For VSbSe4 (single layer), a mean nearest-neighbour distance of 2.5804 Å is wanted, within 0.0050 Å. The share of Se replaced by Te that gives it is found from SevenNet-0 calculations in SevenNet. Runs are possible only at 0, 25, 50 and 75 %.

First, 75 % is tried. It gives 2.6574 Å.

Too high a value was returned by the first run. That run had been made at an extreme setting. For this reason the remaining candidates all lie on one side, and 25 % is taken next. The result is 2.5793 Å. The result is close enough to 2.5804 Å, and the search is complete.